Among 11 crystals of space group P-43m that contain antimony, we looked for a crystal whose lattice parameter a came to 6.326 Å, to within 0.020 Å, running MACE-MPA-0 in MACE for one candidate at a time.

What we knew going in was the mean atomic mass of each candidate, shown below.

```
candidate    mean atomic mass (u)
Al4Sb3P                        63
Sc4Pd3PtSb4                    98
Ga3InSb4                      101
Cu3Sb2P4                       62
Zr4CoIr3Sb4                   124
Ga4Sb3P                        84
Mg3Sb2P4                       49
Y3ScNi4Sb4                     86
AlIn3Sb4                      107
Y2Mg3Sb4                       82
Al3InSb4                       85
```

The choice was guided by earlier results for crystals of space group P-43m that contain antimony, where those with a higher mean atomic mass mostly also had a larger lattice parameter a. The first candidate was Mg3Sb2P4, and its lattice parameter a came out as 6.125 Å. With the result below the target, we chose Al4Sb3P, which had a higher mean atomic mass at 63 u, and got 6.014 Å. Al4Sb3P broke the rule of thumb and moved away from the target, so more than mean atomic mass was at play. The search went on. With the result below the target, we chose Al3InSb4, which had a higher mean atomic mass at 85 u, and got 6.304 Å. The linear estimate from the last two results gave a mean atomic mass of about 87 u for the target. Nearest among the rest was Y3ScNi4Sb4, at 86 u, with a result of 6.315 Å. So this was the crystal we had been looking for.